The task is to find which of 11 crystals that contain zinc has a mean nearest-neighbour distance of 2.094 Å, to within 0.020 Å. The mean nearest-neighbour distance is calculated for one candidate at a time with LDA+U in Quantum ESPRESSO 7.5. The mean atomic mass of each candidate is already known and is listed below.

```
candidate  structure  mean atomic mass (u)
MgZn3Se4        P3m1                  67.0
ZnCdO2          Cmmm                  52.4
MgZn3S4         P3m1                  43.6
MgZnO2          Pmmn                  30.4
Mg5ZnO6        P-6m2                  23.6
ZnGeO2          Cmmm                  42.5
Mg3ZnO4        Pm-3m                  25.3
MgZn3O4           Pm                  35.6
Zn4SeS3         P3m1                  54.6
ZnO         wurtzite                  40.7
MgZnSe2       P6_3mc                  61.9
```

The selection draws on earlier results for crystals that contain zinc, in which a higher mean atomic mass has mostly been accompanied by a larger mean nearest-neighbour distance.

First candidate: MgZn3Se4, giving a mean nearest-neighbour distance of 2.428 Å. Since the value is too high, the search moves to a lower mean atomic mass and takes MgZn3S4 (43.6 u), which yields 2.311 Å. Being too high, this points towards a lower mean atomic mass. The candidate Mg3ZnO4, with a mean atomic mass of 25.3 u, gives 2.090 Å. This crystal meets the requirement, and no further candidates need checking.